The static permittivity of crystals that contain vanadium: locating a crystal with a wanted value

Among 12 crystals that contain vanadium, the one with a static permittivity of 19.01 is to be found, to within 1.00. The candidates are calculated one at a time in the unnamed plane-wave code with PBEsol.

The table below gives the band gap for each candidate, as obtained in earlier calculations.

```
candidate  structure  band gap (eV)
VCu3S4         P-43m           1.05
LuVO4       I4_1/amd           2.91
LuScV2O8       I-4m2           2.75
Lu2VBiO8         I-4           1.60
LuYV2O8          I-4           2.66
V2ZnO6            C2           2.55
VGa3O7           R3m           3.35
Ta3VO10           P1           2.04
YV2InO8          I-4           2.03
TaV3O10           P1           1.80
Na3VO4         I-42m           3.91
CaV2O6          C2/m           2.84
```

Among crystals that contain vanadium, a larger band gap has mostly been found together with a lower static permittivity in earlier results. The search is guided by this rule.

The calculation is first made for LuVO4, giving 12.05. The result lies below the target. For this reason LuYV2O8 is taken next, as its band gap is smaller (2.66 eV). A value of 16.75 is obtained. By a linear estimate through the last two points, a band gap of about 2.54 eV would be needed. Of the candidates not yet calculated, V2ZnO6 comes nearest, at 2.55 eV, and its result is 12.30. The result for V2ZnO6 has moved away from the target, against the rule of thumb. So band gap is not all that counts, and the search is continued. A smaller band gap should bring the value up, so YV2InO8 is chosen, with 2.03 eV. Its result is 19.07. This result lies within the tolerance, and the search among the crystals is stopped here after four runs.